A beginner's guide to choosing among films with (110) faces by ionisation energy

Which of 9 films with (110) faces has an ionisation energy of 4.4 eV, within 0.1 eV? We calculate the ionisation energy with PBEsol in Quantum ESPRESSO, one candidate at a time. Earlier calculations give the band gap for every candidate, as shown in the following table.

| candidate | crystal structure | film | band gap (eV) |
|---|---|---|---|
| TiO2(110) | I4_1/amd | 6.7 Å | 2.2 |
| ZnBe3O4(110) | Amm2 | 5.1 Å | 3.0 |
| CaH2(110) | fluorite | 11.4 Å | 0.5 |
| InAlN2(110) | P4/mmm | 8.8 Å | 0.5 |
| BN(110) | zinc blende | 14.0 Å | 2.4 |
| Pb5Se4S(110) | I4/mmm | 12.1 Å | 0.8 |
| CaTe(110) | rock salt | 4.5 Å | 2.2 |
| BAs(110) | zinc blende | 6.8 Å | 0.4 |
| K2PtCl6(110) | Fm-3m | 6.9 Å | 2.1 |

Earlier results for films with (110) faces show that those with a larger band gap mostly have a higher ionisation energy. We can use this to guide our choice. To begin, we take TiO2(110), which gives 6.5 eV. The result is above the target. Following the rule of thumb, we move to a smaller band gap and choose Pb5Se4S(110) (0.8 eV), which gives 4.4 eV. This is within the tolerance of the target, so this crystal is the one we were looking for.